### Tuning the mean nearest-neighbour distance of Gd2TiN3 (Immm) by biaxial strain in the (100) plane

This section asks which biaxial strain in the (100) plane gives Gd2TiN3 (Immm) a mean nearest-neighbour distance of 2.248 Å, within 0.001 Å, and answers it with PBEsol calculations in VASP. Calculations can be done at -2, -1, 0, +1 and +2 % and at no other setting.

The first run, at +1 %, gives 2.257 Å. It is known that stretching a crystal usually moves its atoms apart. With the current value too high, the search continues at 0 %, which yields 2.255 Å. The last step went the right way but not far enough, so the next run is at -1 %, further on. It gives 2.254 Å. The direction was right, but the step was too short. A run further on, at -2 %, gives 2.248 Å. This is within the tolerance, and the search ends.